Search among films that contain zinc for a target ionisation energy

Among 9 films that contain zinc, one with an ionisation energy of 5.56 eV within 0.03 eV is sought. PBEsol calculations in Quantum ESPRESSO treat one candidate at a time.

For each candidate, the band gap is known from earlier calculations:

```
candidate,crystal structure,film,band gap (eV)
ScZnInO4(11-20),R3m,6.8 Å,1.865
ZnCdAsI(11-20),R3m,4.4 Å,2.356
Zn3Te2S(11-20),P3m1,8.3 Å,1.815
MgZnCd2O4(11-20),P3m1,6.8 Å,0.961
ZnHgSeS(11-20),R3m,12.2 Å,0.903
Zn3Cd2Te2S3(11-20),R3m,4.1 Å,2.495
MgZn2Cd2Te5(010),Imm2,6.7 Å,1.476
Mg2Zn2CdS5(11-20),R3m,5.9 Å,2.555
NaZnF3(001),Pnma,5.4 Å,3.930
```

In earlier results for films that contain zinc, those whose band gap is larger mostly have a higher ionisation energy. The selection follows this rule, restricted to films that contain zinc.

1. A first calculation for Mg2Zn2CdS5(11-20) yields 6.05 eV.
2. Above target, so a smaller band gap is needed. Zn3Te2S(11-20), at 1.815 eV, gives 5.39 eV.
3. Linear estimate: a band gap of about 2.006 eV. The nearest remaining candidate, ScZnInO4(11-20) (1.865 eV), gives 5.50 eV.
4. The next candidate, ZnCdAsI(11-20), has a larger band gap of 2.356 eV and gives 5.64 eV.

The search did not find the wanted crystal. Its band gap should fall between 1.865 eV and 2.356 eV, going by the rule followed and the results from four runs. No candidate left untried lies in that interval. The closest result was for ScZnInO4(11-20), with 5.50 eV.